We determine the biaxial strain in the (010) plane at which the minimum direct gap of AgHgAsS3 (Cc) reaches 1.23 eV, within 0.01 eV, using PBE calculations in VASP. Calculations are available only at -1.6, -0.8, 0, +0.8 and +1.6 %.

The calculation at 0 %, the starting point, gives 1.28 eV.

Since the result exceeds the target and the direction of change is not yet known, a second run follows at +1.6 %, yielding 1.35 eV.

A straight line through the two most recent points meets the target near -1.14 %. The run at -0.8 %, the nearest possible setting, yields 1.23 eV.

This value falls within the tolerance, and no further runs are needed.